Using PBEsol in VASP, we search for the biaxial strain in the (001) plane at which the density of CoIr3 (Cmmm) equals 19.18 g/cm³ within 0.03 g/cm³. Runs are possible only at 0, +0.75, +1.5 and +2.25 %.

The first result, at +0.75 %, is 19.62 g/cm³.

It is known that stretching a crystal usually lowers its density. With the value too high, the next setting is +2.25 %, and it gives 19.19 g/cm³.

This is within tolerance of the target, so the search ends.